# A search among crystals that contain beryllium for a wanted value of Debye temperature

The question is which of 14 crystals that contain beryllium has a Debye temperature of 366.17 K, within 8.00 K. The Debye temperature was calculated for one candidate at a time, with PBEsol in VASP.

The candidates and their known mean atomic masses are as follows.

```
candidate	mean atomic mass (u)
KBeSb (P6_3/mmc)	57
MnBeSe2 (P-4m2)	55
Be4Te3Se (P-43m)	62
MgBeSe2 (P3m1)	48
Zn3Be3Te2Se3S (P31m)	62
ZnBeS2 (Pmc2_1)	35
MgBe3Se4 (P-43m)	46
Be3Cd3SeS5 (P3m1)	50
Be3HgS4 (P-43m)	44
CsBe4P3 (P4/mmm)	33
BeHgS2 (P6_3mc)	68
Be2CdN2 (P-3m1)	32
Be4Te3S (P-43m)	56
BeSnAs2 (I-42d)	69
```

The choice of the next candidate is guided by earlier results for crystals that contain beryllium, in which a higher mean atomic mass mostly coincided with a lower Debye temperature.

For the first candidate, MnBeSe2, the Debye temperature comes out as 278.96 K. The value is too low. Moving to a lower mean atomic mass, the next candidate was Be3HgS4, with 44 u, and it gave 390.61 K. A linear estimate from the last two points places the target near a mean atomic mass of 46 u. The closest remaining candidate is MgBe3Se4, at 46 u, which yielded 364.16 K. This crystal is therefore the one that was sought.